At what strain along [0001] under uniaxial stress is the band gap of AlAgS2 (P3m1) 2.660 eV, to within 0.008 eV? We find out with G0W0@PBE calculations in VASP 6.6.1. The crystal structures come from an earlier relaxation with PBEsol. Runs are possible only at -0.75, 0, +0.75 and +1.5 %.

Starting at 0 %, the calculation returns 2.825 eV. This exceeds the target, but one result cannot say which way to move. A second run at +0.75 % gives 2.747 eV.

The linear estimate from the last two runs is about +1.59 %. We run at +1.5 %, the closest available setting, and get 2.659 eV. This meets the target of 2.660 eV within the tolerance, and the search stops.

The following table gives every run, in the order it was made.

| strain (%) | band gap (eV) |
|---|---|
| 0 | 2.825 |
| 0.75 | 2.747 |
| 1.5 | 2.659 |